Among 9 crystals that contain lithium, one is sought with a band gap of 0.5 eV, within 0.1 eV. Since each band gap must be calculated with PBEsol in VASP 6.6.1, the candidates are taken one by one.

Values of the formation energy from earlier calculations are available for all candidates and are listed below.

\begin{tabular}{lr}
\hline
candidate & formation energy (eV/atom) \\
\hline
Li2WGeO6 (P4/m) & -2.002 \\
LiIn4F5 (R-3m) & -1.751 \\
LiZr2BiO6 (R3) & -2.701 \\
Li2Ta2CdO7 (I4/mmm) & -2.412 \\
K3LiCr2O8 (P-3m1) & -2.071 \\
Li2S3 (Cmc2\_1) & -0.740 \\
LiAuH2O2 (Pm) & -0.784 \\
Li3Zn2Bi2 (C2/m) & -0.298 \\
Li2WSnS6 (R3) & -0.657 \\
\hline
\end{tabular}

Among crystals that contain lithium, a higher formation energy has mostly been found together with a smaller band gap in earlier results. The search makes use of this.

Starting with Li2S3, the band gap is found to be 1.4 eV. Since the value lies above the target, Li3Zn2Bi2 follows, with its higher formation energy of -0.298 eV/atom. It yields 0.0 eV. A linear estimate from the last two results suggests a formation energy of about -0.456 eV/atom. The closest remaining candidate is Li2WSnS6, at -0.657 eV/atom, which yields 0.5 eV. Since this is within the tolerance, this crystal is the one that was looked for.